Among 8 crystals of two elements, I searched for one whose volume per atom is 33.3 Å³ to within 0.5 Å³. Each candidate was calculated separately with PBE in VASP.

I list the candidates with their mean atomic mass, which was available before the search.

```
candidate,structure,mean atomic mass (u)
Pd3S2,P-3m1,76.68
Cr5Ru,F-43m,60.18
B2Se,P4/mmm,33.53
Tl2Hg,cubic Laves,203.12
BeCd,P2_13,60.71
LaZr,P4/mmm,115.07
ScBr,CsCl type,62.43
B2Te3,P-62m,80.88
```

I guide the choice by a trend seen in earlier results for crystals of two elements: those with a higher mean atomic mass mostly have a larger volume per atom.

1. My first calculation was for Cr5Ru. It gave 12.2 Å³.
2. Since the value falls short of the target, I took LaZr, whose mean atomic mass is higher at 115.07 u. The result was 28.6 Å³.
3. To bring the value up, I picked Tl2Hg, with a higher mean atomic mass (203.12 u), and got 33.3 Å³.

This crystal is the one I was looking for.